## Data on Nb3W2 (Fmmm): mean nearest-neighbour distance versus biaxial strain in the (001) plane

The aim here is to find the biaxial strain in the (001) plane at which the mean nearest-neighbour distance of Nb3W2 (Fmmm) reaches 2.7429 Å within 0.0003 Å, using PBEsol calculations in VASP 6.6.1. Runs are available at -1, 0, +1 and +2 % and at no other settings, which means the setting in question can only be one of these.

The first run, at 0 %, gives 2.7414 Å. It is known that stretching a crystal usually moves its atoms apart. With the current value too low, this pointed the search toward +1 %, and the run there gave 2.7423 Å.

Drawing a straight line through the two most recent points puts the target at roughly +1.7 %, and the run at +2 %, the nearest available setting, yields 2.7431 Å. Since the value is within the tolerance, the search ends at this run, having used three runs in total.